# Selection of a crystal of prescribed elastic constant C33 from crystals of three elements

Which of 12 crystals of three elements has an elastic constant C33 of 50 GPa (tolerance 10 GPa)? Candidates are evaluated sequentially with PBEsol+D3(BJ) in GPAW 26.7.0. The mean nearest-neighbour distance of the candidates, known from previous calculations, is listed below.

```
candidate	mean nearest-neighbour distance (Å)
GaBP2 (P3m1)	2.07
B2SbAs (P-4m2)	2.12
Hg2SeS (P-4m2)	2.56
GaBP2 (R3m)	2.06
CsSnAs (P6_3mc)	2.95
LiICl2 (R-3m)	2.35
Al3AsP2 (P3m1)	2.37
MgZnSe2 (P-6m2)	2.49
TlCuS2 (P-4m2)	2.33
Cd2SeS (P-4m2)	2.53
B2AsP (P-4m2)	1.98
GaInSe2 (P4/mmm)	2.77
```

Among crystals of three elements, previous calculations indicate that those with a larger mean nearest-neighbour distance mostly have a lower elastic constant C33, which is used to select the next candidate.

Initial candidate: LiICl2, with 126 GPa. The next candidate, Hg2SeS, has a larger mean nearest-neighbour distance of 2.56 Å, chosen because the last result was too high. Its result is 70 GPa. Since the result is too high, the next candidate has a larger mean nearest-neighbour distance. GaInSe2, with 2.77 Å, gives 123 GPa. GaInSe2 departs from the assumed trend, so factors other than mean nearest-neighbour distance also contribute. The search continues. Since the result is too high, the next candidate has a larger mean nearest-neighbour distance. CsSnAs, with 2.95 Å, gives 53 GPa. This crystal meets the criterion. The search ends after four runs.